Let's search 14 crystals of space group Cm that contain oxygen for one whose maximum zone-centre phonon frequency without LO shift comes to 1048.3 cm⁻¹, within 20.0 cm⁻¹, calculating one candidate at a time with SevenNet-l3i5 in SevenNet 0.13.0.

The table below lists the mean nearest-neighbour distance of each candidate, known from earlier calculations.

| candidate | mean nearest-neighbour distance (Å) |
|---|---|
| Ga2SiGeO7 | 1.73 |
| ZrHfPb2O6 | 2.13 |
| Zn6Al3GaO12 | 1.95 |
| La2SiGeO7 | 1.82 |
| Y2SiGeO7 | 1.80 |
| MgZn5O6 | 2.00 |
| La2LuAlO6 | 2.08 |
| Mg2SiSnO6 | 1.85 |
| Zn4CdSnO6 | 2.04 |
| ZrNb3O8 | 1.99 |
| MgZn4O5 | 2.00 |
| MgZnAl4O8 | 1.91 |
| Sc2SiGeO7 | 1.76 |
| MgZn4CdO6 | 2.01 |

Going by earlier results for crystals of space group Cm that contain oxygen, those whose mean nearest-neighbour distance is larger mostly have a maximum zone-centre phonon frequency without LO shift that is lower. That steers the next pick.

Starting with Zn6Al3GaO12, we get a maximum zone-centre phonon frequency without LO shift of 735.2 cm⁻¹.

Below the target. Next is Sc2SiGeO7, whose mean nearest-neighbour distance is smaller at 1.76 Å, giving 1037.7 cm⁻¹.

So this is the crystal we were looking for.